This search seeks the pressure for which GaInTe2 (I222) has a lattice parameter c of 8.12 Å, with a tolerance of 0.01 Å. Each run is an r2SCAN+rVV10 calculation performed in the unnamed code. Within this study, a crystal can be evaluated at 0, 0.5, 1 and 2 GPa only.

The first run, at 0 GPa, gives 8.35 Å. The result up to this point is too high. Given that pressure usually shortens the lattice parameters, the setting 1 GPa is examined next. It gives 8.22 Å. According to a linear estimate based on the last two runs, the target should be met at about 1.77 GPa. At 2 GPa, the nearest setting that can be used, the result is 8.12 Å. The result lies within the tolerance, so the search is concluded.